This section records a search among 10 crystals of space group R-3m for one with a transverse speed of sound of 1.65 km/s, within 0.08 km/s. Each candidate was calculated in turn with PET-OMat-S in UPET 0.3.1. I start from the mean nearest-neighbour distances obtained in earlier calculations, which the table below gives for each candidate.

| candidate | mean nearest-neighbour distance (Å) |
|---|---|
| CoCuSi4 | 2.3262 |
| AuPO2 | 2.0942 |
| Ta4MoC5 | 2.2203 |
| TiPbN2 | 2.2661 |
| V3Mo2N5 | 2.0812 |
| ScVAs2 | 2.5905 |
| InCuTe2 | 2.8712 |
| GdLuTe2 | 3.0495 |
| Li6ScPb | 2.7968 |
| ScVC2 | 2.1543 |

For crystals of space group R-3m, earlier results indicate that a larger mean nearest-neighbour distance mostly goes with a smaller value of transverse speed of sound, and I chose the candidates with this in mind.

I started with CoCuSi4, which gives 2.83 km/s.

That is too high, so I turned next to a crystal with a larger mean nearest-neighbour distance: ScVAs2, whose mean nearest-neighbour distance is 2.5905 Å. It gives 2.79 km/s.

The result lies above the target, so the next candidate was InCuTe2, with a larger mean nearest-neighbour distance of 2.8712 Å. Its result is 1.62 km/s.

So this is the crystal that the search was meant to find, reached after three runs.